# A screen of crystals of space group P2 for a target band gap

Among 12 crystals of space group P2, we look for one with a band gap of 0.519 eV, within 0.100 eV, calculating the band gap with PBE in VASP for one candidate at a time. The following table collects the mean nearest-neighbour distance for each candidate, as obtained in earlier calculations.

| candidate | mean nearest-neighbour distance (Å) |
|---|---|
| CdHgTeS | 2.64 |
| Zr3SiGe2O12 | 1.78 |
| AlCuMo2S8 | 2.34 |
| MgHgW2O8 | 1.91 |
| InCuW2O8 | 1.91 |
| Al2Ga2AsPN2 | 2.10 |
| TaVTe4Se4 | 2.70 |
| TiSiS4 | 2.17 |
| Ge5Sn3Sb4 | 2.91 |
| ScTa2InO8 | 1.97 |
| HfTa2ZnO8 | 1.96 |
| HfTi2VO8 | 1.91 |

Earlier results for crystals of space group P2 show that those with a larger mean nearest-neighbour distance mostly have a smaller band gap, and we use this to guide the choice among them.

1. First in line is Ge5Sn3Sb4. Its band gap is 0.000 eV.
2. The result falls short of the target, which points to a smaller mean nearest-neighbour distance. We therefore take TaVTe4Se4 (2.70 Å) and obtain 0.000 eV.
3. The value lies below the target, so we move to CdHgTeS, whose smaller mean nearest-neighbour distance of 2.64 Å should help. It gives 0.427 eV.

This is within the tolerance of the target value, so this crystal is the one we were looking for, found after three runs.